Problem: at which thickness of a film with (11-20) faces does the ionisation energy of BP (wurtzite) reach 5.76 eV, within 0.03 eV? Calculations with PBE+D4 in CP2K answer this. Runs can be done only at 4.8, 8, 11.2 and 14.4 Å.

A first calculation at 4.8 Å yields 5.88 eV. Result of the first run: too high, at an extreme setting. That leaves the settings on one side only. Next: 11.2 Å, which gives 5.54 eV. Since the target falls between the values at 4.8 Å and 11.2 Å, 8 Å is tried, giving 5.76 eV. The search therefore ends here, after three runs, with a result close enough to 5.76 eV.